For LaH2F (P6/mmm), the aim is a density of 3.80 g/cm³, within 0.01 g/cm³, and the strain along [11-20] under uniaxial stress needed for it is sought through calculations with r2SCAN in the unnamed code. Runs could be performed at -3, -2, -1 and 0 % and at no other settings.

The search begins at 0 %, which gives 3.77 g/cm³.
Here the value was too low, and stretching a crystal usually lowers its density. The next setting chosen on that basis was -2 %, giving 3.82 g/cm³.
By a linear estimate from the last two runs, the target lies at about -1.2 %. At -1 %, the nearest setting available, the value is 3.80 g/cm³.
That result is within the tolerance, and no further runs were needed.